We search among 12 crystals that contain silicon for one with a mean nearest-neighbour distance of 2.36 Å. A difference of 0.02 Å is allowed. Each candidate is calculated in turn with SevenNet-l3i5 in SevenNet. The table gives the known mean atomic mass of each candidate.

```
candidate,structure,mean atomic mass (u)
CoPtSi,half-Heusler,94.0
Si2Sn,Imma,58.3
ScAlSiO,R-3m,29.0
CoSi,CsCl type,43.5
TaWSi4,C2/m,79.5
SiO2,Fd-3m,20.0
Pt4Si5Ge3,P-43m,94.9
CrSiPb,C2,95.8
NiPd3Si8,Cmmm,50.2
FeSi2,P4/mmm,37.3
NiPt7Si4Ge4,Pm,114.2
AlMo6Si,Pm-3,78.8
```

We choose the next candidate with a rule from earlier results. For crystals that contain silicon, the mean nearest-neighbour distance is mostly larger when the mean atomic mass is higher.

We start with CoSi. The result is 2.41 Å. This lies above the target. So we move to a lower mean atomic mass. FeSi2 has 37.3 u and gives 2.35 Å. It is within the tolerance, so the search ends with this crystal.